# Matching a wanted formation energy within a set of crystals that contain tungsten

The target is a formation energy of -0.564 eV/atom, within 0.100 eV/atom. There are 14 crystals that contain tungsten to choose from. Each is calculated in turn with PBEsol in VASP.

The table below gives the mean atomic mass of each candidate, which is already known.

| candidate | mean atomic mass (u) |
|---|---|
| Ta2NbW3C5 (P1) | 96.94 |
| Zr3W2Si3 (P6_3/mcm) | 90.70 |
| NbWO4 (P-42_1m) | 56.79 |
| WSeO6 (P4cc) | 44.85 |
| VWSi2Ge2 (P4/mmm) | 72.70 |
| W4SN (I-4m2) | 130.24 |
| WMoO6 (Cmmm) | 46.97 |
| Fe2WB4 (Immm) | 48.40 |
| TiTaWN3 (P-62c) | 75.78 |
| HfW (P4/mmm) | 181.17 |
| VWO5 (I4mm) | 44.97 |
| HfW2GeO10 (Pmm2) | 55.63 |
| TiWO4 (Pc) | 49.28 |
| WGeO5 (Amm2) | 48.07 |

We choose candidates using a trend in earlier results for crystals that contain tungsten. In these, the formation energy is mostly higher when the mean atomic mass is higher.

We start with TiTaWN3, which gives -1.226 eV/atom.

This is under the target. Next is Zr3W2Si3, with a higher mean atomic mass of 90.70 u. The result is -0.706 eV/atom.

Joining the last two results by a straight line points to a mean atomic mass near 94.77 u. Ta2NbW3C5 is nearest among those left, with 96.94 u, and gives -0.307 eV/atom.

The search ends without a match. From the results so far and the search rule, the wanted crystal should have a mean atomic mass between 90.70 u and 96.94 u. No untried candidate lies in that range. The closest result was that of Zr3W2Si3, at -0.706 eV/atom.